To see where the volume per atom of VFeSb (half-Heusler) comes to 15.226 Å³ within 0.030 Å³, I varied the pressure and calculated each case with PBEsol in VASP 6.6.1. The settings available to me are 0, 2, 4, 6 and 8 GPa, and nothing in between.

At 2 GPa, the first result was 15.444 Å³. The value so far was too high. Since pressure lowers the volume per atom, I knew which side to go to, and the next run at 4 GPa gave 15.284 Å³.

The direction was right but the step too small, so the next run was at 6 GPa, which gave 15.133 Å³. I could not find a setting within the tolerance. The target, 15.226 Å³, lies between what I got for 4 GPa and for 6 GPa, which are next to each other in the list. 4 GPa is closer, with 15.284 Å³, and linear interpolation suggests the target would be reached near 4.8 GPa.